Screening crystals that contain copper for a target band gap

Target: a band gap of 1.784 eV, within 0.050 eV, among 8 crystals that contain copper. Each candidate is calculated in turn using PBEsol0 in VASP. The crystal structures had been relaxed beforehand with r2SCAN. Known values of mean atomic mass for all candidates are as follows.

| candidate | mean atomic mass (u) |
|---|---|
| Cu2HgGeS4 (I-42m) | 66 |
| InCuTe2 (I-42d) | 108 |
| CdCu2GeTe4 (I-42m) | 103 |
| CuBiF4 (R-3m) | 58 |
| CdCu2SnSe4 (I-42m) | 84 |
| Cu3AsS4 (Pmn2_1) | 49 |
| Cu7AgO4 (C2/m) | 51 |
| CuBiBr4 (R-3m) | 99 |

For crystals that contain copper, earlier data link a higher mean atomic mass to a smaller band gap in most cases, and this steers the selection.

Starting with CdCu2SnSe4, the calculated band gap is 1.134 eV.

That is too low. The next candidate has a lower mean atomic mass: Cu2HgGeS4 (66 u), which gives 1.768 eV.

The result is close enough to the target, and the search among crystals stops here.